## Search for a target basal-plane Drude plasma energy among crystals that contain nitrogen

The aim is to find which of 10 crystals that contain nitrogen has a basal-plane Drude plasma energy of 3.8 eV, within 0.2 eV. The basal-plane Drude plasma energy is calculated for one candidate at a time with PBEsol in VASP 6.6.1. The following table gives the Fermi velocity of every candidate. These values come from earlier calculations.

| candidate | structure | mean Fermi velocity (×10⁵ m/s) |
|---|---|---|
| Ba2N | R-3m | 2.8 |
| TaGaN2 | P3m1 | 4.0 |
| HfTaCN | R3m | 7.8 |
| TiCrCN | R3m | 2.3 |
| WN | WC type | 7.3 |
| TiNbCN | R3m | 6.4 |
| HfNbCN | R3m | 6.8 |
| TaNbCN | R3m | 7.9 |
| TaVN2 | P-6m2 | 3.0 |
| TaMoN | R3m | 4.0 |

The choice was guided by earlier results for crystals that contain nitrogen, in which a higher Fermi velocity mostly comes with a higher basal-plane Drude plasma energy. The search begins with TaVN2, which gives 2.8 eV. Since the value is too low, the next candidate should have a higher Fermi velocity. TaGaN2 (4.0 ×10⁵ m/s) is chosen and gives 3.8 eV. Since the result agrees with 3.8 eV, this crystal is the one that was looked for.